### Band gap among crystals that contain mercury

The question was which of 9 crystals that contain mercury had a band gap of 2.153 eV, within 0.100 eV. The band gap was calculated for one candidate at a time with HSEsol in VASP. The crystal structures had been relaxed with PBE+D3(BJ) before these calculations.

The following table gives the known mean atomic mass of each candidate.

| candidate | mean atomic mass (u) |
|---|---|
| CdHgBr2Cl2 (Pm) | 90.62 |
| CdHgI4 (P-4m2) | 136.77 |
| HgS (zinc blende) | 116.33 |
| CdHgBr4 (P-4m2) | 105.44 |
| HgS (rock salt) | 116.33 |
| HgS (NiAs type) | 116.33 |
| HgSe (P3_221) | 139.78 |
| CdHgCl4 (C2/m) | 75.80 |
| HgPbTeSe (P6_3mc) | 153.59 |

In earlier results for crystals that contain mercury, those with a higher mean atomic mass tended to have a smaller band gap. Candidates were chosen with this in mind.

The first candidate was HgPbTeSe, whose band gap came out as 0.864 eV. The result was too low, so a crystal with a lower mean atomic mass was taken next: CdHgI4, whose mean atomic mass is 136.77 u. It gave 2.306 eV. Drawing a straight line through the previous two results pointed to a mean atomic mass of about 138.55 u. Among those left, HgSe (139.78 u) was closest. Its result was 1.140 eV. The search stopped at this point. Its guiding rule, applied to the results obtained so far, pointed to a mean atomic mass between 136.77 u and 139.78 u. No untried candidate had a mean atomic mass in that interval. The nearest value found was 2.306 eV, for CdHgI4.